This search covers 17 crystals that contain barium. The goal is a maximum zone-centre phonon frequency without LO shift of 790.77 cm⁻¹, within 20.00 cm⁻¹. Each candidate is calculated in turn with PBEsol in CP2K. Below is the mean atomic mass of each candidate, known before the search.

| candidate | mean atomic mass (u) |
|---|---|
| Ba2ZrSnO6 (P4/mmm) | 58.06 |
| BaPd2Sb2 (P4/mmm) | 118.74 |
| BaPd2SbP (P4mm) | 100.58 |
| BaSrHf2O6 (Fm-3m) | 67.79 |
| Ba3InO (Pm-3m) | 108.56 |
| BaZrO3 (cubic perovskite) | 55.31 |
| BaCdPb2 (Amm2) | 166.03 |
| BaAlGe (P-6m2) | 78.98 |
| Ba2HfSe2S2 (I4/mmm) | 96.46 |
| BaSrTi2O6 (Fm-3m) | 41.67 |
| BaSi2 (P4_332) | 64.50 |
| BaHgCl2F2 (R-3m) | 74.47 |
| BaWS4 (I4_1/a) | 74.90 |
| Ba3ZnO (Pm-3m) | 98.67 |
| BaCdSi2 (Amm2) | 76.48 |
| Ba2TiRuO6 (Fm-3m) | 51.96 |
| BaTaAsO2 (P4/mmm) | 85.04 |

Earlier results for crystals that contain barium show a trend. Those with a higher mean atomic mass mostly have a lower maximum zone-centre phonon frequency without LO shift. This trend guides the choice of candidates.

The search starts with Ba2ZrSnO6. The result is 741.34 cm⁻¹. The result is below the target. The next candidate should have a lower mean atomic mass. That is Ba2TiRuO6, at 51.96 u, which gives 710.28 cm⁻¹. This goes against the rule of thumb. Ba2TiRuO6 moved the result away from the target. Factors other than the mean atomic mass play a part. Since the value is below the target, we move to a lower mean atomic mass and take BaSrTi2O6, whose mean atomic mass is 41.67 u. The result is 782.09 cm⁻¹. The result is within the tolerance of the target. This crystal is the answer, found after three runs.